Searching crystals that contain cobalt for a crystal with a target density of states near the Fermi level

This search looks through 12 crystals that contain cobalt for a density of states near the Fermi level of 1.249 states/eV per atom, within 0.050 states/eV per atom. I ran RPBE calculations in Quantum ESPRESSO 7.5 for one candidate after another. All structures used here had first been relaxed with PBEsol. Known mean atomic mass of the candidates:

```
candidate   structure  mean atomic mass (u)
FeCoPt           Imm2                   103
ZrCo2NiGe4         Pm                    70
Co2PdPtO4        C2/m                    60
Co3Au3Ru2        P4mm                   121
Co2NiPbO4        P2/m                    56
Y3Hf3CoHg2       Amm2                   140
FeCoPd           P3m1                    74
La2HfCoO6      P4/mmm                    61
YCo5           P6/mmm                    64
MnAlCoNi         P4mm                    50
Co4NiRu5       P4/mmm                    80
In2Co3S2         R-3m                    67
```

Among crystals that contain cobalt, earlier results indicate that a higher mean atomic mass usually comes with a higher density of states near the Fermi level. This tells me which candidate to try. My first calculation was for Co2NiPbO4. It gave 0.320 states/eV per atom. To bring the value up, I picked FeCoPt, with a higher mean atomic mass (103 u), and got 1.060 states/eV per atom. Linear estimate: mean atomic mass of about 115 u. Nearest remaining candidate: Co3Au3Ru2, 121 u. Result: 1.081 states/eV per atom. Since the value falls short of the target, I took Y3Hf3CoHg2, whose mean atomic mass is higher at 140 u. The result was 1.258 states/eV per atom. With this result inside the tolerance, I have found the crystal, after four runs.